The target is a volume per atom of 25.92 Å³ for MgZnGeSb2 (P-6m2), with a tolerance of 0.04 Å³. The setting varied is pressure, and each point is calculated with WC in SIESTA 5.4.2. Only 0, 0.5, 1 and 1.5 GPa can be used as settings for the runs.

At 0 GPa, the first calculation yields 26.44 Å³. Because pressure lowers the volume per atom, a value that is too high points to 0.5 GPa as the next setting. That run gives 26.18 Å³.

A straight line through the last two runs reaches the target at about 1.00 GPa. The nearest available setting is 1 GPa, which gives 25.92 Å³. That matches the target of 25.92 Å³ within the tolerance, and the search stops here.